Films with (001) faces screened by ionisation energy

Here 11 films with (001) faces are searched for an ionisation energy of 6.618 eV, within 0.100 eV. PBEsol runs in VASP take them one after another. For each candidate, earlier calculations have already given the band gap:

```
candidate        crystal structure                     film  band gap (eV)
LiF(001)                         –  10 Å, Li at the surface           6.95
KSbS2(001)                    C2/c                    5.8 Å           1.28
TiWO4(001)                  P2_1/c                    4.9 Å           0.34
Zr3Hf2O10(001)                   –   8 Å, Hf at the surface           3.17
SiGe(001)                     C2/c         11.1 Å, H-capped           1.05
NaSb(001)                   P2_1/c                   16.4 Å           0.68
NaVO3(001)                    C2/c                    8.3 Å           2.96
LiAlO2(001)               P4_12_12                   11.0 Å           3.84
TiO2(001)                     Pbcn                    7.3 Å           2.16
BaTiAg2Se4(001)               I222                    8.4 Å           1.10
ZnF2(001)                        –   8 Å, Zn at the surface           3.44
```

The choice rests on earlier results for films with (001) faces. There, the ionisation energy is mostly higher where the band gap is larger.

First up: TiWO4(001). Result: 4.791 eV.

Below target, so NaVO3(001) is chosen for its larger band gap of 2.96 eV. It yields 6.936 eV.

The last two points suggest, on a straight line, a band gap of about 2.57 eV. With 2.16 eV, TiO2(001) is the closest remaining choice, giving 6.673 eV.

Done in three runs: this crystal is the one that was looked for.